The task is to find out at which biaxial strain in the (0001) plane the volume per atom of Ni7Si4 (P-6m2) equals 11.07 Å³, within 0.01 Å³, using calculations with PBEsol in VASP 6.6.1. The available settings are -0.5, 0, +0.5 and +1 %, and runs can only be done at these values.

The calculation at 0 % comes first and gives 11.15 Å³.

Our result is too high, so we need to move the setting. We know that stretching a crystal usually gives it more volume. That points us to -0.5 %, which gives 11.07 Å³.

This result is within the tolerance, and we are done after two runs.